**Searching crystals of four elements for a target Debye temperature**

Which of 8 crystals of four elements reaches a Debye temperature of 638 K, within 20 K? We answer this with PBE in VASP, calculating one candidate at a time. The following table lists the mean nearest-neighbour distance for each candidate, taken from earlier calculations.

```
candidate	structure	mean nearest-neighbour distance (Å)
GaBPN	P3m1	1.786
Li2TaCo3O8	R-3m	1.932
NaLaSn2O6	P4/mmm	2.198
AlGaIn2P4	P-4m2	2.445
Zn4TeSe2O	P-42m	2.266
CaZrSO2	P4/mmm	2.334
MgCd2Te2S	Imm2	2.692
Zn4TeSeS2	P3m1	2.425
```

Earlier results for crystals of four elements show that those with a larger mean nearest-neighbour distance mostly have a lower Debye temperature. This guides the choice among the candidates.

MgCd2Te2S comes first and gives a Debye temperature of 184 K.

Too low, so we choose NaLaSn2O6, whose mean nearest-neighbour distance is smaller at 2.198 Å. Its result is 489 K.

A linear estimate from the last two results places the target near a mean nearest-neighbour distance of 1.957 Å. The closest remaining candidate is Li2TaCo3O8, at 1.932 Å, which yields 505 K.

That is too low, so the next candidate has a smaller mean nearest-neighbour distance: GaBPN, at 1.786 Å. It gives 745 K.

The results so far and the search rule suggest that the wanted crystal should have a mean nearest-neighbour distance between 1.786 Å and 1.932 Å. No untried candidate falls in this range, so the search stops here. Across four runs, the closest value is 745 K, for GaBPN.